## Crystals that contain tin: search by shear modulus

The goal is a shear modulus of 23.6 GPa, within 3.0 GPa, among 15 crystals that contain tin. We calculate candidates one by one with PET-MAD-S 1.6 in UPET. For each candidate, we already know the volume per atom from previous calculations. The table collects these values.

| candidate | volume per atom (Å³) |
|---|---|
| CaMgZn2Sn2Se8 (C2) | 28.7 |
| Si2Sn2Se7S (P1) | 28.6 |
| Si9Sn (I-4m2) | 21.4 |
| Ge3Sn3N8 (P-6) | 14.3 |
| BeAg2SnSe4 (I-42m) | 24.5 |
| InCuSn2P4 (I-4) | 23.4 |
| CdSnBiSb (R3m) | 36.7 |
| AuPtSn8 (C222) | 24.8 |
| InCu4Sn (F-43m) | 15.0 |
| InCu2Pd2SnBi2 (P3m1) | 20.6 |
| Ba4CdSnAs4 (Cm) | 33.4 |
| SiGe3Sn2N8 (C2) | 12.1 |
| Pt3Sn (Cu3Au type) | 16.2 |
| GeSn (NiAs type) | 24.5 |
| SiGe2SnO8 (Immm) | 9.6 |

The choice of candidates follows earlier results for crystals that contain tin, in which those with a larger volume per atom mostly show a lower shear modulus.

1. Our first calculation, for Ge3Sn3N8, yields 54.0 GPa.
2. The result is too high. Next comes Si9Sn, whose volume per atom is larger at 21.4 Å³, and it yields 49.3 GPa.
3. Since the value is too high, we try Si2Sn2Se7S, which has a larger volume per atom (28.6 Å³). It gives 13.1 GPa.
4. Fitting a straight line to the last two results gives about 26.5 Å³ for the volume per atom. The closest candidate left is AuPtSn8 (24.8 Å³), which yields 22.1 GPa.

So this crystal is the one we look for, found after four runs.